# Screening crystals that contain gallium by band gap

The search asks which of 14 crystals that contain gallium has a band gap of 2.33 eV, within 0.10 eV. The band gap is calculated with G0W0@PBE in VASP, one candidate at a time. Structural relaxation was done in a separate, earlier step with PBE, and the values here were computed on the resulting structures.

Before any calculation of the target property, the mean atomic mass of every candidate was already available, as listed below.

| candidate | mean atomic mass (u) |
|---|---|
| AlGaAg2O4 (P-3m1) | 47.1 |
| ScAlGaInO6 (R3) | 35.2 |
| Al5GaSb2As3P (Pm) | 58.7 |
| ScGa2N3 (P6_3mc) | 37.7 |
| GaIn2AsP2 (Imm2) | 72.7 |
| Al3GaSb2P2 (P-4m2) | 57.0 |
| LiGaO2 (P3m1) | 27.2 |
| AlGa2N3 (P3m1) | 34.7 |
| GaInS3 (R32) | 56.1 |
| GaAlN2 (Pmn2_1) | 31.2 |
| Al2GaInAsP3 (Pmm2) | 50.8 |
| Sc2GaInN4 (P-42m) | 41.3 |
| ScAl2GaN4 (P4mm) | 28.1 |
| Ga2In2AsP3 (Cmm2) | 67.1 |

Earlier results for crystals that contain gallium show that those with a higher mean atomic mass mostly have a smaller band gap, and this guided the choice of candidates.

For AlGa2N3, the first crystal tried, the result is 3.38 eV. Since the value lies above the target, the search moves to a higher mean atomic mass and takes AlGaAg2O4 (47.1 u), which yields 2.08 eV. According to a linear estimate based on the last two results, a mean atomic mass of about 44.7 u should meet the target. Of the remaining candidates, Sc2GaInN4 lies closest at 41.3 u, and the calculation returns 2.34 eV. This crystal is the one that was looked for, and the search stopped here.